**Effect of strain along [010] under uniaxial stress on the maximum atomic spin moment of Co2RhIr (Cm), with a target value in view**

Question: what strain along [010] under uniaxial stress gives Co2RhIr (Cm) a maximum atomic spin moment of 1.051 μB, within 0.008 μB? The runs below use PBEsol as implemented in VASP 6.6.1. The settings I can compute are limited to -2, -1, 0, +1 and +2 %.

My first run is at 0 %. It gives 1.125 μB.

This is too high. A single run does not tell me the direction, so I add a run at +1 % and get 1.167 μB.

A linear estimate from the two latest runs gives about -1.8 %. The closest setting I can use is -2 %. It gives 1.049 μB.

It matches the target of 1.051 μB within the tolerance. Search complete.